Here the task is to find which strain along [010] under uniaxial stress gives Y6ScGaN8 (C2/m) a uniaxial stress of -9.158 GPa, within 0.800 GPa, and PBEsol calculations in Quantum ESPRESSO do the work. Keep in mind, though, that runs are possible at -3, -1.5, +1.5 and +3 % and nowhere in between.

First we try +3 %. That gives 7.136 GPa. The value so far is too high, and since more stretching needs more tensile stress, the next setting to try is +1.5 %, which gives 3.929 GPa.

The linear estimate from the last two runs is about -4.6 %. We take -3 %, as close as we can get, which gives -9.293 GPa. That result is within the tolerance, and the search ends.